For BaTiTe2H2 (Pmm2), we are looking for the biaxial strain in the (100) plane that gives a volume per atom of 20.75 Å³ within 0.03 Å³. Each run is a SevenNet-0 calculation in SevenNet. Runs are only possible at 0, +0.75, +1.5 and +2.25 %.

First up is the run at 0 %, which gives 20.59 Å³.

Our current value is too low, and stretching a crystal usually gives it more volume. That tells us which side to search, so the next setting was +1.5 %, giving 20.94 Å³.

The linear estimate from the two most recent runs is about +0.69 %, so we went to the nearest available setting, +0.75 %. That gives 20.76 Å³.

That is within the tolerance, so the search ends here after three runs.